A search over biaxial strain in its plane for a chosen minimum direct gap of HfSn2S6 (single layer)

This search concerned the biaxial strain in its plane needed for HfSn2S6 (single layer) to reach a minimum direct gap of 1.752 eV, within 0.020 eV. The minimum direct gap was calculated with SCAN, using GPAW. The crystal structures had been relaxed with r2SCAN before these calculations were made. Runs could be performed only at 0, +1.2, +2.4 and +4.8 %.

A first run was made at 0 % and gave 1.837 eV.

At the outermost setting the value was too high. This left the settings on one side only, and of these +2.4 % was taken next. It gave 1.660 eV.

A straight line through the last two runs reached the target at about +1.2 %. The nearest available setting was +1.2 %, which gave 1.746 eV.

That value was close enough to 1.752 eV, and no further runs were made. In total the search took three runs.